# A crystal with the wanted change in volume per atom among indium-doped crystals that contain germanium

Which of 12 indium-doped crystals that contain germanium has a change in volume per atom of 3.23 %, within 0.10 %? We calculate the change in volume per atom for one candidate at a time, with MACE-MPA-0 in MACE 0.3.16. Earlier calculations have already provided the distance to the site's neighbours of every candidate:

```
candidate    crystal structure                      defect  mean distance to neighbours (Å)
Si2Ge3Sn5                  R3m  In-doped, cell of 30 atoms                            2.781
Si3Ge11                    R3m  In-doped, cell of 42 atoms                            2.608
MnAlGe                  P4/nmm  In-doped, cell of 24 atoms                            2.772
SiGeSn                      Cm  In-doped, cell of 24 atoms                            2.643
Si7Ge5                      Cm  In-doped, cell of 24 atoms                            2.543
Si13Ge3                     Cm  In-doped, cell of 32 atoms                            2.539
ScAuGe                  P6_3mc  In-doped, cell of 36 atoms                            2.853
SiGeSn2O8                   P2  In-doped, cell of 48 atoms                            2.108
Hf2SiGeO8                  I-4  In-doped, cell of 24 atoms                            2.313
CaLi4CdGe2                R-3m  In-doped, cell of 32 atoms                            3.029
Si3Ge3N8                  R-3m  In-doped, cell of 28 atoms                            2.142
Ni4Pd3SiGe4               I4mm  In-doped, cell of 24 atoms                            2.745
```

Earlier results for indium-doped crystals that contain germanium show that those with a larger distance to the site's neighbours mostly have a smaller change in volume per atom. This guides the choice.

Run 1, In-doped SiGeSn: 0.39 %. Too low. We move to a smaller distance to the site's neighbours and take In-doped Si3Ge3N8 (2.142 Å), which gives 3.27 %. In-doped Si3Ge3N8 gives 3.27 %, which meets the target of 3.23 %. Total: two runs.